Which of 14 crystals that contain niobium has a formation energy of -0.532 eV/atom, within 0.100 eV/atom? The formation energy is calculated for one candidate at a time with PBE in VASP. The table below lists the mean nearest-neighbour distance of each candidate, taken from earlier calculations.

| candidate | mean nearest-neighbour distance (Å) |
|---|---|
| NbBiO4 (Pmn2_1) | 1.950 |
| ZrHfNbNiSi4 (P1) | 2.479 |
| Li8NbO6 (R-3) | 1.938 |
| ZrTiNb2Si4 (Pmmm) | 2.613 |
| BaSrHfNbO6 (P4_2/mmc) | 2.218 |
| Nb6GaSb (Pm-3) | 2.694 |
| Nb3V (Fm-3m) | 2.806 |
| TaNbO5 (Cmcm) | 1.916 |
| NbW2Mo2 (Cm) | 2.739 |
| Sr2NbAlO6 (P4/mmm) | 2.102 |
| TaNbTl6O8 (Amm2) | 2.214 |
| TaNbCN (Pma2) | 2.213 |
| TiNb3Ru5W (Pm) | 2.632 |
| ScNb2AlPb4O12 (Amm2) | 2.045 |

Earlier results for crystals that contain niobium show that those with a larger mean nearest-neighbour distance mostly also have a higher formation energy. This guides the choice of candidates.

Starting with TiNb3Ru5W, the calculation gives -0.270 eV/atom.

The next candidate, ZrTiNb2Si4, has a smaller mean nearest-neighbour distance (2.613 Å), as the last result was too high. It gives -0.445 eV/atom.

That is close enough to -0.532 eV/atom, so the search stops after two runs.